Among 12 crystals of space group Imm2, which one has a band gap of 5.946 eV to within 0.050 eV? We calculate the band gap with HSE06@PBE in GPAW, taking one candidate at a time. The atomic positions and cell shapes had already been relaxed with PBEsol before the present calculations. The known values of the mean atomic mass for all candidates are collected in the table below.

```json
[
  {"candidate": "YAlInN3", "mean atomic mass (u)": 45},
  {"candidate": "Ta2AlRhO8", "mean atomic mass (u)": 52},
  {"candidate": "AlIn2AsP2", "mean atomic mass (u)": 66},
  {"candidate": "Si4SnC5", "mean atomic mass (u)": 29},
  {"candidate": "MgCd2SeS2", "mean atomic mass (u)": 65},
  {"candidate": "Mg2HgSeS2", "mean atomic mass (u)": 65},
  {"candidate": "Hf3Sn3N8", "mean atomic mass (u)": 72},
  {"candidate": "SrHfAl2O6", "mean atomic mass (u)": 42},
  {"candidate": "Ga2In3P5", "mean atomic mass (u)": 64},
  {"candidate": "Hf3Si3N8", "mean atomic mass (u)": 52},
  {"candidate": "ZnHgPbTe3", "mean atomic mass (u)": 143},
  {"candidate": "Si2SnPbO8", "mean atomic mass (u)": 43}
]
```

Earlier results for crystals of space group Imm2 show that those with a higher mean atomic mass mostly have a smaller band gap. We use this to guide the choice among the candidates.

The first candidate is MgCd2SeS2. Its band gap is 2.495 eV. Since the value is too low, we choose SrHfAl2O6, which has a lower mean atomic mass of 42 u. The calculation yields 5.943 eV. This crystal therefore meets the target of 5.946 eV within the tolerance, and the search ends after two runs.